This section describes a search among 10 crystals of space group Cmcm that contain oxygen for a band gap of 2.9 eV (tolerance 0.1 eV). Candidates were calculated sequentially with r2SCAN in the unnamed code. Earlier calculations provide the formation energy for every candidate. These values are collected in the following table.

| candidate | formation energy (eV/atom) |
|---|---|
| SrNiS2O | −1.297 |
| SrPdS2O | −1.147 |
| CaCo2O4 | −1.798 |
| CaNiO2 | −2.074 |
| SrNiSO2 | −1.527 |
| MgSnO3 | −2.165 |
| MgZr2O5 | −3.499 |
| SrPtS2O | −1.183 |
| BaCdSO | −1.846 |
| Tl2PbO3 | −0.753 |

Previous results for crystals of space group Cmcm that contain oxygen show a general tendency for the band gap to be smaller when the formation energy is higher, and candidates were chosen with this in mind.

1. Starting with BaCdSO, the calculated band gap is 2.2 eV.
2. The result is under the target, so we moved to MgSnO3, a crystal with a lower formation energy (−2.165 eV/atom). Its value is 2.8 eV.

This crystal is therefore the one sought, and the search ends here.